Target effective electron mass for AlIn5P6 (P-4m2): search over pressure

This search targets an effective electron mass of 0.32 mₑ, within 0.01 mₑ, for AlIn5P6 (P-4m2), varying the pressure. All runs use SCAN in VASP 6.6.1. Calculations are available only at the following settings: 0, 1.5, 3 and 6 GPa.

Run 1 is made at 0 GPa and gives 0.10 mₑ.

The first run used the extreme setting at one end of the available range, and its value was already too low. Only settings on one side of it could therefore raise the value, and the next run used 3 GPa, which gave 0.13 mₑ.

The direction was correct but the step too small. Continuing to 6 GPa gives 0.32 mₑ.

This meets the target within the tolerance. In total, three runs were needed.

For reference, the runs are tabulated below in the order in which they were made.

```
pressure (GPa)  electron mass (mₑ)
0                             0.10
3                             0.13
6                             0.32
```